Our task is to find the share of Ga replaced by In at which GaAlN2 (Cm) has a lattice parameter b of 9.99 Å, within 0.02 Å. We shall do this by running MACE-MPA-0 calculations in MACE 0.3.16. You cannot pick any setting you like, though. A run can be carried out at 0, 33.3, 66.7 and 100 % only.

The first run, at 0 %, gives 9.49 Å.

Because the first run was already at an extreme setting and came out too low, only settings in the other direction remain. We therefore move to 66.7 %, which gives 9.82 Å.

That step was in the right direction but fell short, so we continue to 100 %, which gives 9.98 Å.

That falls within the tolerance, and the search is complete.